Choice of biaxial strain in the (001) plane for a target band gap of BaClF (P4/nmm)

The aim is to find the biaxial strain in the (001) plane at which the band gap of BaClF (P4/nmm) reaches 5.54 eV, within 0.01 eV. Calculations with PBE in VASP are used. Runs can be made at 0, +0.8, +1.6 and +2.4 % and at no other settings.

The first run, at 0 %, gives 5.44 eV. With the value of the first run too low at the extreme setting, the search can proceed in one direction only. It continues with +1.6 %, giving 5.51 eV. Fitting a straight line to the last two runs puts the target near +2.29 %. At +2.4 %, the nearest available setting, the result is 5.55 eV. With the target of 5.54 eV met within tolerance, no further run is needed. The search took three runs.